Which share of C replaced by Si gives C (diamond) a lattice parameter a of 4.34 Å, within 0.09 Å? Runs with r2SCAN in the unnamed code settle it. Only 0, 50, 87.5 and 100 % are available as settings for the runs.

A first calculation at 100 % yields 5.44 Å.

Since the first run, at an extreme setting, came out too high, the search can only move in one direction. 50 % is next and yields 4.36 Å.

The result is close enough to 4.34 Å, and the search ends here.